Which of 12 films with (11-20) faces that contain tin has an electron affinity of 3.287 eV, within 0.060 eV? This is answered by calculating the electron affinity of one candidate at a time, with r2SCAN in VASP 6.6.1. All crystal structures in this set come from an earlier relaxation with PBEsol. For each candidate, the band gap is already known from previous calculations. These values are listed below.

```
candidate         crystal structure              film  band gap (eV)
SiSn(11-20)                    P3m1   8.5 Å, H-capped            1.4
SnC(11-20)                 wurtzite  10.7 Å, H-capped            2.2
SnPbTeS(11-20)                  R3m             8.6 Å            1.1
Si3Ge2Sn(11-20)                P3m1   8.1 Å, H-capped            1.4
SiGeSn2(11-20)                  R3m   8.5 Å, H-capped            1.0
SnGeSiC(11-20)                 P3m1             3.7 Å            0.9
GeSn4Te5(11-20)                R-3m             4.4 Å            0.7
Ge4SnTe4S(11-20)                R3m             6.3 Å            0.5
SiGe4Sn(11-20)                 P3m1   4.1 Å, H-capped            2.1
NaSnN(11-20)                 P6_3mc             8.3 Å            0.7
Sn2TeSe(11-20)                 R-3m             8.7 Å            0.7
ZnSnN2(11-20)                  P3m1             3.4 Å            1.1
```

Among films with (11-20) faces that contain tin, earlier results suggest that the electron affinity mostly falls as the band gap rises. The search uses this to choose the next candidate. SnGeSiC(11-20) is calculated first, with a result of 4.063 eV. That is above the target. The next candidate therefore has a larger band gap: Si3Ge2Sn(11-20), at 1.4 eV, which gives 3.300 eV. The search stops here, since this crystal is the one that was looked for.